Search over share of P replaced by As for a given lattice parameter a of Au2P3 (C2/m)

The aim of this series of runs is to find the share of P replaced by As at which the lattice parameter a of Au2P3 (C2/m) reaches 5.891 Å, within 0.009 Å. Each run is an r2SCAN calculation in VASP. Because runs are possible only at 0, 16.7, 66.7, 83.3 and 100 %, any setting outside this list lies beyond what the data set can address.

The search begins at 83.3 %, where the result is 6.138 Å. This is too high, and a single run does not show which way to move, so a second run is made at 16.7 %, which gives 5.911 Å.

The last step went in the right direction but not far enough, so the next run is made further on, at 0 %, and gives 5.888 Å. This is within the tolerance of the target, so the search ended here after three runs. If the runs are interpolated, exactly 5.891 Å is expected at about 2.2 %.